Finding the pressure that gives GaAlP2 (P3m1) a chosen mean nearest-neighbour distance

At which pressure does the mean nearest-neighbour distance of GaAlP2 (P3m1) reach 2.330 Å, within 0.006 Å? Calculations with r2SCAN in GPAW answer this. The search is limited to the settings 0, 5, 10 and 20 GPa, since runs are possible there and nowhere else.

Starting at 0 GPa, the calculation gives 2.371 Å.
The current result is too high, and pressure usually brings the atoms closer together. The search therefore continues with 5 GPa, which gives 2.332 Å.
This result is close enough to the target, so no further run is needed.